# Determination of the share of Ir replaced by Rh at which Ir (fcc) attains a specified Grüneisen parameter

This record addresses the following question: at which share of Ir replaced by Rh does the Grüneisen parameter of Ir (fcc) reach 2.46, within 0.01? The answer is determined by calculations with PBEsol in VASP. Results exist for the settings 0, 25, 50, 75 and 100 % only. Intermediate settings were not computed.

The run at 100 %, the first of the series, gives 2.29. A value that is too low at the outermost setting leaves only one direction open. This was the outcome of the first run, and the search continued with 50 %, which gave 2.39. On a straight line through the last two results, the target lies at approximately 15 %. At 25 %, the closest available setting, the value is 2.43. A linear estimate from the last two results places the target near 6 %. The closest setting, 0 %, gives 2.47. As the result falls within the tolerance, the search is complete.